For Mg2Zn3O5 (I-4m2), the pressure that gives a mean nearest-neighbour distance of 1.9943 Å, within 0.0030 Å, is sought here with PBE in VASP. The accessible settings are limited to 0, 3, 6 and 12 GPa, and no intermediate values can be run.

Starting at 3 GPa, the result is 1.9782 Å.

At this stage the value is too low. Given that pressure usually brings the atoms closer together, 0 GPa is the setting to try next, and it gives 1.9936 Å. That result lies within the tolerance, so the search stops here after two runs.